Which of 15 crystals of space group P2_1/m that contain oxygen has a band gap of 3.7 eV, within 0.2 eV? The band gap is calculated with r2SCAN in the unnamed code, one candidate at a time.

We begin from earlier calculations, which give the following formation energy for the candidates.

```
candidate	formation energy (eV/atom)
SrSO3	-2.3667
TiSnO3	-2.5014
BaSO3	-2.3723
Y2Si2O7	-3.5068
Lu2Si2O7	-3.4653
SrTiO3	-3.3764
InAg2AuO2	-0.2178
Sc2Si2O7	-3.3833
La2Si2O7	-3.4690
PbTiO3	-2.5316
CsPH2O4	-1.9593
WMoO6	-2.1701
BeAl2O4	-3.1562
CdSO3	-1.3111
PbSO3	-1.4056
```

For crystals of space group P2_1/m that contain oxygen, earlier results show that formation energy and band gap mostly move in opposite directions: a higher formation energy usually means a smaller band gap. The choice follows from this.

The first candidate is BaSO3, with a band gap of 4.8 eV.

Too high. A higher formation energy should help, so the next candidate is CsPH2O4, with a formation energy of −1.9593 eV/atom. It gives 6.0 eV.

The rule of thumb fails for CsPH2O4, whose result moved away from the target. So the formation energy is not the whole story. We continue the search. Since the value is too high, we choose CdSO3, whose formation energy is higher, at −1.3111 eV/atom. Its result is 3.0 eV.

A straight line through the last two results puts the target at a formation energy of about −1.4623 eV/atom. Among the remaining candidates, PbSO3 comes nearest, with −1.4056 eV/atom, and gives 3.7 eV.

The search is therefore complete after four runs, and this crystal is the answer.